For GaInSb2 (C222), we search for the share of Ga replaced by Al that brings the lattice parameter a to 6.323 Å, allowing a deviation of 0.001 Å. All runs use PET-OMAD-S in UPET 0.3.1. Only the following settings are available for runs: 0, 33.3, 66.7 and 100 %.

Starting at 0 %, we find 6.298 Å.
An initial calculation at the limit of the range gave a value below the target. Only settings in one direction are therefore left, and 33.3 % follows with 6.307 Å.
From a straight line through the last two points we estimate 92 %. The closest setting available is 100 %, giving 6.323 Å.
The value falls within the tolerance, so no further runs are needed. In all, the search took three runs.